Finding a crystal with a wanted formation energy among crystals that contain lithium

Among 14 crystals that contain lithium, one with a formation energy of -1.472 eV/atom, within 0.100 eV/atom, is sought. Candidates are calculated one at a time with WC in SIESTA.

The table lists the mean nearest-neighbour distance for each candidate, taken from earlier calculations.

| candidate | structure | mean nearest-neighbour distance (Å) |
|---|---|---|
| Li2AgF3 | P6_3/mcm | 2.09 |
| Li2I3 | R-3c | 2.86 |
| Li2MnCoP2 | P-4m2 | 2.35 |
| Li3Cu | Cu3Au type | 2.75 |
| Li2Cl3 | R-3c | 2.44 |
| Li2HgSiSe4 | I-42m | 2.39 |
| CsLi3S2 | P-3m1 | 2.50 |
| LiCu2AgTe2 | P-3m1 | 2.69 |
| Li2TaSe2 | P-4m2 | 2.58 |
| LiPd | R-3m | 2.61 |
| LiMg2Pd | Heusler | 2.79 |
| LiYF4 | I4_1/a | 1.97 |
| LiMgF3 | cubic perovskite | 2.11 |
| NaLiAu2Se2 | P4mm | 2.85 |

Earlier results for crystals that contain lithium show that those with a larger mean nearest-neighbour distance mostly have a higher formation energy, and this guides the choice. The first calculation, for LiMgF3, gives -3.198 eV/atom. The value falls short, so the next candidate has a larger mean nearest-neighbour distance: CsLi3S2 (2.50 Å), giving -1.069 eV/atom. By a straight line through the last two results, the target lies at a mean nearest-neighbour distance of roughly 2.43 Å. Next is Li2Cl3 (2.44 Å), with a result of -1.421 eV/atom. This crystal meets the target within the tolerance, which ends the search.